The aim is to find the biaxial strain in the (001) plane at which GeSnO3 (C2/m) has a density of 5.81 g/cm³, within 0.01 g/cm³. The density is calculated with rev-vdW-DF2 in VASP. Runs are possible only at the following settings: -1.5, -0.75, 0, +0.75 and +1.5 %.

The first run, at 0 %, gives 5.78 g/cm³.

With the result too low, the search turns to the side indicated by physics: stretching a crystal usually lowers its density. Accordingly, −1.5 % is run next and returns 5.84 g/cm³.

By a linear estimate through the last two points, the target lies at about −0.75 %. The next run uses −0.75 % and yields 5.81 g/cm³.

The value is within the tolerance. The search ends.

The following table records each run in the sequence in which it was performed.

```
strain (%)  density (g/cm³)
0                      5.78
−1.5                   5.84
−0.75                  5.81
```